# InSb (zinc blende): finding the right thickness of a film with (110) faces for a target band gap

We want the band gap of InSb (zinc blende) at 0.44 eV, within 0.04 eV, and need the thickness of a film with (110) faces that gets us there. Method: PBE, program: Quantum ESPRESSO 7.5. The available settings are limited to 4.7, 9.4, 14.1 and 18.8 Å, and the answer must be sought among these.

At 9.4 Å the first run comes out at 0.71 eV. That is too high, and one run doesn't show which way to go, so we tried 18.8 Å next. It gives 0.25 eV. The results at 9.4 Å and 18.8 Å fall on either side of the target, so we picked 14.1 Å in between: 0.41 eV. That is within the tolerance, so the search stops here after three runs.

For the record, every run described so far is listed below in the order it was done.

<table>
<tr><th>thickness (Å)</th><th>band gap (eV)</th></tr>
<tr><td>9.4</td><td>0.71</td></tr>
<tr><td>18.8</td><td>0.25</td></tr>
<tr><td>14.1</td><td>0.41</td></tr>
</table>